This search looks for the pressure that brings the mean nearest-neighbour distance of SiO2 (P3_221) to 1.6076 Å (tolerance 0.0008 Å). Calculations use PET-MAD-S 1.6 in UPET. The available settings are limited to 0, 4, 8 and 16 GPa, and the answer must be sought among these.

Starting point 0 GPa, result 1.6127 Å. With the value too high and knowing that pressure usually brings the atoms closer together, we step over to 4 GPa. That run gives 1.6073 Å. This falls within the tolerance of the target, and the search ends after two runs.